This search goes through 15 sheets that contain bismuth to find one with an ionisation energy of 5.80 eV within 0.10 eV. Candidates are calculated one by one using HSE06@PBE in GPAW. We did not relax the structures with the same method. They had already been relaxed with PBE+D3(BJ).

From earlier calculations we already know the band gap of every candidate. The values are collected here:

```
candidate	form	band gap (eV)
BiAsN2F2	2 layers	3.27
Bi2S2O	2 layers	0.88
LaBiS2O	2 layers	1.02
Bi2SbAsTe5Se	single layer	0.92
BiClO	single layer	3.78
Bi2BrClO2	2 layers	3.34
Bi2Te2Se	3 layers	0.61
Bi4TeSe5	single layer	1.42
BiBr3	2 layers	3.63
Bi2Se3	2 layers	0.85
BiSbTe3	turned 180°, Te over a deeper Te	0.77
BiSbTeSe2	single layer	1.38
Bi5SbTe9	2 layers	0.80
BiSbI6	3 layers	2.78
BiSbS2I2	single layer	2.44
```

Earlier results for sheets that contain bismuth show that those with a larger band gap mostly have a higher ionisation energy. We use this to guide the choice.

1. First we calculate BiClO and get 8.17 eV.
2. Too high. We pick LaBiS2O, whose band gap is smaller at 1.02 eV, and obtain 5.42 eV.
3. Since the result is too low, the next candidate should have a larger band gap. We take BiSbTeSe2 (1.38 eV) and get 5.81 eV.

This crystal meets the target of 5.80 eV within the tolerance, so we stop after three runs.